Target for this series: a volume per atom of 11.768 Å³ for Sc2GaInO6 (R3), within 0.010 Å³, by adjusting the strain along [11-20] under uniaxial stress. Calculations are done with MACE-MPA-0 in MACE 0.3.16. The accessible settings are limited to -2.4, -1.2, 0, +1.2 and +2.4 %, and the answer is therefore confined to these values.

The initial run at -1.2 % returned 11.725 Å³.

It is known that stretching a crystal usually gives it more volume. As the present value is too low, the search moved to 0 %, which gave 11.772 Å³.

The result agrees with the target of 11.768 Å³ within the tolerance, so no further runs are needed. The search took two runs.